## Finding the biaxial strain in the (0001) plane that gives Al6GaSbAs6 (R3m) a target density

A density of 3.980 g/cm³, within 0.004 g/cm³, is targeted for Al6GaSbAs6 (R3m) by varying the biaxial strain in the (0001) plane. All runs were made in VASP with PBE. Only a fixed set of settings can be used for the runs, namely -1.5, -1, -0.5 and 0 %.

Starting at 0 %, the result is 3.891 g/cm³. The value so far is too low. Since stretching a crystal usually lowers its density, the next run uses -0.5 %, which gives 3.921 g/cm³. A linear estimate from the last two runs puts the target at about -1.48 %. The closest setting available, -1.5 %, was used and gives 3.981 g/cm³. That lies within the tolerance, and no further runs were needed.